Among 10 crystals that contain silicon, we look for a bulk modulus of 171.8 GPa within 6.0 GPa. Candidates are run one after another, with MACE-MPA-0 in MACE.

Earlier calculations provide the following values of volume per atom for the candidates.

| candidate | volume per atom (Å³) |
|---|---|
| Si11C (P3m1) | 18.9 |
| MnCoRuSi (F-43m) | 12.2 |
| TaWSi2Ge2 (P4mm) | 14.9 |
| Hf2SiSnO8 (P-1) | 10.5 |
| Ru2SiPb (P2_1) | 16.6 |
| TiNbSi4 (I4/mmm) | 16.5 |
| VMn2Si (Heusler) | 11.5 |
| Mg3Si2GeAs6 (P31m) | 25.7 |
| ZrMoSi4 (P2) | 15.0 |
| Zn4Si2GeSnN8 (P1) | 11.7 |

We use a trend from earlier results for crystals that contain silicon: where the volume per atom is larger, the bulk modulus is mostly lower.

1. For Si11C, the first candidate, the bulk modulus is 87.8 GPa.
2. That falls short. A smaller volume per atom should help, so we take Zn4Si2GeSnN8 with 11.7 Å³. It yields 166.9 GPa.

This crystal is the one we were looking for.